Using LDA in CP2K, we calculate the volume per atom of SnPbP2 (P3m1) at several values of the share of Sn replaced by Ge until it reaches 28.0 Å³, within 0.1 Å³. Here the available settings are 0, 33.3, 66.7 and 100 %, and results exist for no others.

A first calculation at 66.7 % yields 27.0 Å³. The result falls short of the target, and one run cannot tell us which way to go. A second run at 33.3 % gives 28.0 Å³. With this result inside the tolerance, the search is finished.